Density among crystals that contain germanium

Search among 9 crystals that contain germanium for a density of 10.347 g/cm³, within 0.200 g/cm³. Each density is calculated separately, with PET-OMat-S in UPET.

Known beforehand: the mean atomic mass of every candidate.

```
candidate	structure	mean atomic mass (u)
PdMoGe	P-62m	92
MgGeP2	I-42d	40
Ga2Fe9Ge	I4/mmm	60
SiGe6Sn5	P3m1	88
Co2NiGe	Heusler	62
CuGe2Te2Se	Imm2	90
CoNiPd2Ge2	P-6m2	79
TaWSi2Ge2	Amm2	94
Ni3Pt3Si2Ge	I-4m2	99
```

In crystals that contain germanium, the density is mostly higher where the mean atomic mass is higher. Earlier results show this, and we use it to choose.

The search begins with CuGe2Te2Se, whose density is 5.795 g/cm³. The value falls short. The choice moves to a higher mean atomic mass: Ni3Pt3Si2Ge, at 99 u. It gives 11.196 g/cm³. Draw a straight line through the last two results. The target falls at a mean atomic mass of roughly 98 u. Next: TaWSi2Ge2, with 94 u. It gives 10.413 g/cm³. This is the crystal that was sought.